One of 12 crystals that contain hafnium with a formation energy of -3.37 eV/atom, within a tolerance of 0.10 eV/atom, is sought. The candidates are calculated in turn with PBEsol, using Quantum ESPRESSO 7.5. From earlier calculations, the volume per atom is known for each of the candidates. The table below gives these values.

```
candidate           volume per atom (Å³)
Sc2Hf4FeSb2 (Amm2)                20.168
HfGeN2O (I4mm)                    15.203
ZrHfCd2O6 (Fm-3m)                 13.534
BaSrHfTiO6 (Pmm2)                 13.273
Hf2As2S (P-3m1)                   21.433
HfAg3C (Pm-3m)                    15.833
ZrHf (WC type)                    22.058
ZrHfO4 (P-4m2)                    10.991
HfTi3Si2Ge2 (Pm)                  15.636
Hf2Ti6C5 (R-3m)                   12.666
ZrHfCN (P2_1/m)                   12.051
BaHf2SnO6 (Pmm2)                  14.282
```

Among crystals that contain hafnium, earlier results indicate that the formation energy is mostly higher where the volume per atom is larger. The candidates are selected with this in mind. The first candidate is ZrHf, for which a formation energy of 0.00 eV/atom is obtained. A crystal with a smaller volume per atom is needed because the last value is too high. The choice falls on BaSrHfTiO6 (volume per atom 13.273 Å³), which gives -3.35 eV/atom. With this, the crystal that was sought has been found.